# Share of Cs replaced by K as a control on the lattice parameter a of CsAu (CsCl type)

At which share of Cs replaced by K does the lattice parameter a of CsAu (CsCl type) reach 4.13 Å, within 0.02 Å? I answer this question with calculations using r2SCAN in GPAW. Calculations are available only at the following settings: 0, 25, 50, 75 and 100 %.

I started the search at 75 %, where the value comes out as 4.03 Å. This is too low. Since one run does not tell me in which direction to move, I made a second run at 100 %, which gives 3.92 Å.

The straight line through the previous two results meets the target near 52 %. I chose 50 % as the closest setting and obtained 4.13 Å. With this result inside the tolerance, no further runs are needed. The search took three runs.